Which of 11 crystals that contain tungsten has a mean nearest-neighbour distance of 1.7723 Å, within 0.0400 Å? The mean nearest-neighbour distance was calculated for one candidate at a time with r2SCAN+rVV10 in the unnamed code. For every candidate, the mean atomic mass is known beforehand and given below.

| candidate | structure | mean atomic mass (u) |
|---|---|---|
| WMoS4 | Pmma | 68.01 |
| ReWS6 | P4/m | 70.30 |
| WMoO6 | Pmc2_1 | 46.97 |
| NbW2MoTe8 | P-6m2 | 131.44 |
| Ti2WSe6 | C2/m | 83.71 |
| W4Te3S5 | Cm | 106.54 |
| WMo3O12 | Pm | 41.48 |
| Ti3WMo2Se12 | P-62m | 81.50 |
| Cu8W | I4/mmm | 76.91 |
| IrW | P4/mmm | 188.03 |
| WMoSe4 | P-6m2 | 99.28 |

For crystals that contain tungsten, earlier results indicate that the mean nearest-neighbour distance is mostly larger where the mean atomic mass is higher. The choice of candidates follows this tendency.

1. Starting with Cu8W, the result is 2.4573 Å.
2. The value lies above the target. WMo3O12, whose mean atomic mass is lower at 41.48 u, is therefore calculated next and gives 1.7612 Å.

This is the crystal that was looked for, and the search concludes after two runs.